Target: a band gap of 5.5 eV, within 0.2 eV. Candidates: 10 crystals of four elements. Each is calculated in turn with HSEsol, using VASP. All calculations use structures relaxed earlier with PBEsol.

The table lists the known mean atomic mass of each candidate.

```
candidate            mean atomic mass (u)
ScAlBi2O6 (P4/mmm)                  58.59
Ba2NbInO6 (Fm-3m)                   57.84
NaYSO (Pmm2)                        39.99
TiSnPb2O6 (Amm2)                    67.70
Na2SrV4O12 (P4/nbm)                 27.86
Ba2LaNbO6 (Fm-3m)                   60.25
Cu2SnPbTe4 (I-4)                   120.43
AlGa7As6P2 (R3)                     64.16
MgCdC2O6 (R-3)                      25.67
Mg2Cd2SeS3 (Amm2)                   56.07
```

Guide: among crystals of four elements, earlier results link a higher mean atomic mass with a smaller band gap in most cases.

Starting with TiSnPb2O6, the calculation gives 3.4 eV.

Too low, so next a crystal with a lower mean atomic mass: NaYSO, at 39.99 u. It gives 2.9 eV.

NaYSO does not follow the guide, as its result moved away from the target. So more than mean atomic mass matters, and the search continues. To raise the result, the next crystal has a lower mean atomic mass: MgCdC2O6, 25.67 u, giving 5.6 eV.

This matches the target of 5.5 eV, so this crystal is the one sought. The search ends after three runs.